Target: a volume per atom of 35.13 Å³, within 0.80 Å³. Candidates: 10 crystals of space group P-4m2. Each is calculated in turn with PBE in the unnamed code. The mean atomic mass of each candidate is already known:

| candidate | mean atomic mass (u) |
|---|---|
| Be3CdSe4 | 56.9 |
| Zn2Cd3Se | 91.2 |
| Nb3Te2HC4 | 58.3 |
| SiGe7 | 67.1 |
| MgCd3Te4 | 109.0 |
| Ti2CdSb3 | 95.6 |
| Ca3Ru2Te | 75.0 |
| Mg3CdSe2O2 | 46.9 |
| Zn5CdO6 | 44.6 |
| Be2Se3 | 51.0 |

For crystals of space group P-4m2, earlier results link a higher mean atomic mass to a larger volume per atom in most cases, which helps pick the next candidate.

Starting with Mg3CdSe2O2 gives 18.59 Å³. Below the target. Ti2CdSb3 has a higher mean atomic mass, 95.6 u, and gives 21.94 Å³. The result falls short of the target, so a crystal with a higher mean atomic mass follows. MgCd3Te4, with 109.0 u, gives 35.78 Å³. A match. Search finished after three runs.